Here the biaxial strain in the (010) plane is varied until the strain normal to the plane of ZrHf2TiN4 (Cm) comes to -1.9 %, allowing 0.2 % either way. Each run is a PBEsol calculation in VASP 6.6.1. The set of settings is fixed at -3, -1.5, +1.5 and +3 %, and runs outside that set are not possible.

The first calculation is at +1.5 % and yields -1.0 %. So far the result is too high, and because a crystal that is stretched in a plane usually gets thinner across it, the search moves to +3 %. That run gives -1.9 %. This result is close enough to -1.9 %, and the search ends after two runs.